Target: a density of 2.07 g/cm³ within 0.40 g/cm³. Candidates: 13 crystals of space group Amm2. Calculations: r2SCAN, the unnamed code, one at a time. Known in advance, the mean atomic mass of every candidate:

| candidate | mean atomic mass (u) |
|---|---|
| BaSrZr2O6 | 50.34 |
| Ni2Pd4Si3 | 69.70 |
| SrTi2PbO6 | 48.65 |
| K4Na4ICl3O2 | 36.69 |
| ZrTi2TaSi8 | 49.38 |
| Al3InP4 | 39.96 |
| Ni2CuSn | 74.91 |
| TaAlCu | 90.49 |
| Ba2ZrTiO6 | 50.97 |
| VW2CN2 | 76.44 |
| Ta2WCN2 | 97.63 |
| Mg2ZnHgO4 | 47.32 |
| SrHf2SnO6 | 65.93 |

Earlier results for crystals of space group Amm2 show that those with a higher mean atomic mass mostly have a higher density. This guides the choice among the candidates. The first candidate is Al3InP4. Its density: 3.05 g/cm³. The result exceeds the target. Next: K4Na4ICl3O2, whose mean atomic mass is lower (36.69 u). Result: 2.22 g/cm³. The result matches the target 2.07 g/cm³, so this is the crystal looked for. The search stops after two runs.